At which thickness of a film with (010) faces does the mean nearest-neighbour distance of TaNbP2 (Imm2) reach 2.4730 Å, within 0.0010 Å? Calculations with PBE in the unnamed plane-wave code answer this. We can compute the crystal only at 5, 6.7, 8.4 and 10 Å.

Starting at 5 Å, we get 2.4611 Å. No setting lies past the first one, and that first run gives a value that is too low. The search therefore turns to the remaining side and tries 6.7 Å, which produces 2.4615 Å.

Still short of the target, we push on to 10 Å, which returns 2.4806 Å. Since the runs at 6.7 Å and 10 Å bracket the target, the next one goes to 8.4 Å, which yields 2.4736 Å. This result lies close enough to the target of 2.4730 Å, and the search ends after four runs.